## Target lattice parameter c of ZnAlAuO4 (R3m): scan over pressure

The task was to find the pressure at which the lattice parameter c of ZnAlAuO4 (R3m) reached 24.25 Å, within 0.03 Å. This was answered with calculations using PBEsol in VASP. Runs could be carried out only at 0, 4, 8 and 16 GPa.

The search began with a run at 0 GPa and a result of 24.94 Å.
The value at that point was too high. Since pressure usually shortens the lattice parameters, the next run used 8 GPa, which gave 24.56 Å.
A straight line through the last two runs reached the target at about 14.5 GPa. The nearest available setting was 16 GPa, which gave 24.26 Å.
This was close enough to the target, and we stopped the search at that point.

For reference, the runs described above are given below in the order in which they were performed.

```
pressure (GPa)  c (Å)
0               24.94
8               24.56
16              24.26
```